### ZrCl4 (P2/c): finding the strain along [010] under uniaxial stress that gives a chosen volume per atom

We seek the strain along [010] under uniaxial stress at which the volume per atom of ZrCl4 (P2/c) comes to 27.036 Å³, within 0.030 Å³. Each run is a calculation with PBE+D3(BJ) in GPAW 26.7.0. Runs are possible at -4.5, -3, -1.5 and 0 % and at no other setting.

At -3 %, the calculation yields 26.809 Å³. At this stage the value is too low. Because stretching a crystal usually gives it more volume, the search moves to -1.5 %. The result is 27.019 Å³. With this result the target is met within the tolerance. In total the search took two runs.